For Ba2AgSbO6 (I4/m), which strain along [001] under uniaxial stress gives a band gap of 0.76 eV, to within 0.01 eV? Calculations with PBEsol, run in VASP, will tell us. Calculations can only be run at the following settings: -2.4, -1.2, 0, +1.2 and +2.4 %.

The first calculation is made at -1.2 % and gives 0.81 eV. That value is too high, but a single run does not show in which direction to move. A second run at 0 % gives 0.85 eV. A straight line through the last two runs reaches the target at about -2.7 %. The nearest available setting is -2.4 %, which gives 0.76 eV. This result is close enough to the target, so no further runs are needed.